At which thickness of a film with (001) faces does the electron affinity of LiAlO2 (P4_12_12) reach 2.164 eV, within 0.009 eV? Calculations with RPBE in SIESTA answer this. A relaxation with PBEsol precedes these calculations and supplies the structures. Only the settings 4.7, 7.8, 11 and 14.1 Å are available for a run, and the search stays within them.

We start at 7.8 Å and obtain 2.271 eV. This is too high, and a single run does not show which way to go. A second run at 4.7 Å gives 2.342 eV.

We reverse direction, because the last step increased the distance to the target. At 11 Å we get 2.196 eV. We continue in the same direction to 14.1 Å, since the last step did not go far enough. The result is 2.159 eV. The result falls within the tolerance, which completes the search.